This section identifies which of 8 crystals of space group P-3m1 has an elastic constant C13 of 77.18 GPa, within 4.00 GPa. The elastic constant C13 is calculated for one candidate at a time with MACE-MPA-0 in MACE.

The volume per atom of every candidate is known from earlier calculations and is given in the following table.

```
candidate   volume per atom (Å³)
Nb4CS2N                     13.5
Sc5GaN6                     11.2
CoAg                        14.7
WMo3N4                       9.9
Zr2TiS6                     17.8
BaNa2S2                     27.7
Zr2CN4                      12.8
Ba3Ta2PbO9                  16.5
```

The choice of candidates rests on a trend seen in earlier results for crystals of space group P-3m1, where a larger volume per atom mostly comes with a lower elastic constant C13.

The first candidate is Sc5GaN6, with an elastic constant C13 of 84.39 GPa. Since the result is too high, Nb4CS2N is chosen next for its larger volume per atom (13.5 Å³). Its calculation yields 132.91 GPa. The result for Nb4CS2N moved away from the target, contrary to the rule of thumb, so the volume per atom does not determine the outcome alone. The search continues. As the result exceeds the target, the next candidate has a larger volume per atom. This is Zr2TiS6, at 17.8 Å³, which gives 26.89 GPa. A straight line through the last two results places the target at a volume per atom of about 15.8 Å³. Of the remaining candidates, Ba3Ta2PbO9 comes closest (16.5 Å³) and gives 79.62 GPa. With its result inside the tolerance, this crystal is the one sought, and no further candidates are examined.